For Ta3NbSi4 (Pmmm), the goal is a mean nearest-neighbour distance of 2.5482 Å within 0.0030 Å, and the pressure that gives it is sought through PBEsol calculations in VASP. Runs are possible at 0, 5, 10 and 20 GPa only, so the answer has to be one of these settings.

The search begins at 0 GPa, with a result of 2.5800 Å.

With the value too high, the choice of the next setting follows from the fact that pressure usually brings the atoms closer together. It is 10 GPa, with a result of 2.5465 Å.

That result lies close enough to 2.5482 Å, so no further run is needed.

By interpolating between the runs, the setting that gives exactly 2.5482 Å comes to about 9.49 GPa.